**Finding the biaxial strain in the (0001) plane that gives AlGa2InO6 (R3) a chosen minimum direct gap**

To find the biaxial strain in the (0001) plane for which the minimum direct gap of AlGa2InO6 (R3) is 4.16 eV (within 0.01 eV), I ran a series of HSE06@PBE calculations in GPAW 26.7.0. Before these calculations, I relaxed all structures with PBE. Only -1, -0.5, 0, +0.5 and +1 % can be used as settings.

A first run at 0 % results in 4.09 eV. The first result lies below the target. To find out which way to go, I made a second run at -0.5 % and obtained 4.16 eV. This falls within the tolerance, which ends the search after two runs.